# Looking through crystals of space group Cmmm for the target density

We go through 10 crystals of space group Cmmm one at a time, computing the density with PBE in the unnamed plane-wave code, until one lands within 0.20 g/cm³ of 7.86 g/cm³. Known beforehand for all candidates, the mean atomic mass is:

| candidate | mean atomic mass (u) |
|---|---|
| Rb3NaO2 | 51.90 |
| Cl | 35.45 |
| La2ZrO3 | 69.51 |
| WSi2 | 80.00 |
| Zn2In2Cl5 | 59.74 |
| ScAs4 | 68.93 |
| ScAl3 | 31.48 |
| TiMoSi4 | 42.69 |
| BiN | 111.49 |
| ZnH2 | 22.47 |

Earlier results for crystals of space group Cmmm show that those with a higher mean atomic mass mostly have a higher density. This guides the choice of candidates.

ScAl3 goes first, with a density of 2.90 g/cm³.

Too low. We pick BiN with a higher mean atomic mass of 111.49 u and obtain 7.80 g/cm³.

This crystal is the one the search looks for, so it stops here.